Finding the biaxial strain in the (11-20) plane at which W3MoO12 (R-3) reaches a target volume per atom

This search varies the biaxial strain in the (11-20) plane for W3MoO12 (R-3) until its volume per atom comes within 0.030 Å³ of 13.757 Å³. Each run uses PBE in VASP. Runs are possible only at -1, 0, +1 and +2 %.

The first run, at 0 %, gives 14.049 Å³. Because stretching a crystal usually gives it more volume, a value that is too high calls for a step toward −1 %. That run yields 13.754 Å³. The result is close enough to the target of 13.757 Å³. The search stops here.